For HgSe (zinc blende), the thickness of a film with (110) faces that gives a band gap of 0.9 eV, within 0.1 eV, is sought with r2SCAN calculations in GPAW. The search is limited to runs at 4.3, 8.7, 13 and 17.4 Å.

Starting at 17.4 Å gives 0.4 eV. The first run sat at the edge of the settings and fell short. Only one side is left to try. 13 Å comes next and yields 0.6 eV. Right direction, too short a step. The next run, at 4.3 Å, gives 1.4 eV. The results at 4.3 Å and 13 Å bracket the target. At 8.7 Å, between them, the result is 0.9 eV. This is within tolerance of the target, 0.9 eV, and the search ends after four runs.